For MgMoN2 (P6_3/mmc), we need the biaxial strain in the (0001) plane at which its c-axis lattice thermal conductivity at 300 K comes to 22 W/(m K) within 1 W/(m K). We find it with PBEsol runs in VASP 6.6.1. Runs can only be done at -2, -1, 0, +1 and +2 %.

At 0 %, the first result is 29 W/(m K). Too high so far. To find the right direction, a second run at +1 % is made, giving 26 W/(m K). The linear estimate from the last two runs is about +2.3 %. At +2 %, the nearest setting available, the result is 22 W/(m K). That is close enough to the target of 22 W/(m K), and the search stops here.